The target is a volume per atom of 21.32 Å³ for ZrTiS4 (I-4m2). A deviation of up to 0.04 Å³ is acceptable. We change the biaxial strain in the (110) plane and calculate with PBEsol in VASP. Only the following settings can be chosen for a run: -1, 0, +1 and +2 %.

At -1 %, the first calculation yields 20.82 Å³.
The current value is too low. Here the physics helps, since stretching a crystal usually gives it more volume. The next setting is therefore +1 %. It gives 21.33 Å³.
This result is within the tolerance. No more runs are needed.
Interpolating between our results gives a more precise estimate. The value 21.32 Å³ would be reached at roughly +0.96 %.